**The mean nearest-neighbour distance of crystals with the rock-salt structure and a search for a set value**

The task is to find which of 11 crystals with the rock-salt structure has a mean nearest-neighbour distance of 2.27 Å, to within 0.03 Å. We work through the candidates one by one. The calculations use PBE in VASP 6.6.1. We already know the mean atomic mass for all candidates. The table shows these values.

```
candidate  mean atomic mass (u)
MnTe                       91.3
CuO                        39.8
AgI                       117.4
TmSb                      145.3
AlIn                       70.9
AsS                        53.5
LaSe                      108.9
CdAs                       93.7
HoS                        98.5
InSi                       71.5
SnSb                      120.2
```

For crystals with the rock-salt structure, earlier results show that the mean atomic mass and the mean nearest-neighbour distance mostly rise together. So a higher mean atomic mass points to a larger mean nearest-neighbour distance. I chose candidates with this in mind. The first candidate is MnTe. Its mean nearest-neighbour distance comes out as 2.88 Å. That value is too high. We move to a lower mean atomic mass and take CuO, whose mean atomic mass is 39.8 u. The result is 2.12 Å. A linear estimate from the last two results gives a mean atomic mass of about 50.0 u. AsS is the closest of the remaining candidates, with 53.5 u. It gives 2.68 Å. The closest result was CuO's, at 2.12 Å. It is still outside the range where the wanted crystal should be. That range is 39.8 u to 53.5 u for the mean atomic mass, based on the results so far and the search rule. No untried candidate falls inside it, so the search ends here.